## Search over biaxial strain in the (0001) plane for a target mean nearest-neighbour distance of GaInBi2 (R3m)

Calculations with PET-MAD-S 1.6, performed in UPET, were used to establish at which biaxial strain in the (0001) plane the mean nearest-neighbour distance of GaInBi2 (R3m) came to 2.780 Å within a tolerance of 0.002 Å. Only the settings -1.6, -0.8, 0, +0.8 and +1.6 % were accessible to the calculations.

A first calculation was carried out at +0.8 % and gave 2.802 Å. The current value was too high, and because stretching a crystal usually moves its atoms apart, the search turned to the side this implied. At -0.8 % the result was 2.786 Å. Drawing a straight line through the two most recent results gave an estimate of about -1.40 %. At -1.6 %, the nearest setting available, the value was 2.779 Å. This met the target of 2.780 Å within the tolerance, and no further runs were made.